We need the biaxial strain in the (100) plane that brings the volume per atom of FeCoB (Fmmm) to 8.771 Å³, within 0.010 Å³. Runs are made with MACE-MPA-0 in MACE. Runs are possible at -0.8, 0, +0.8 and +1.6 % only.

Run 1 at +1.6 % gives 9.046 Å³. The last result was too high. The next step follows because stretching a crystal usually gives it more volume. It is +0.8 %, which gives 8.955 Å³. By a straight line through the last two results, the target lies at about -0.82 %. Closest setting: -0.8 %. It gives 8.769 Å³. That meets the target of 8.771 Å³ within the tolerance. No further runs are needed.

For reference, each run is listed below in sequence.

```
strain (%)  volume per atom (Å³)
1.6                        9.046
0.8                        8.955
-0.8                       8.769
```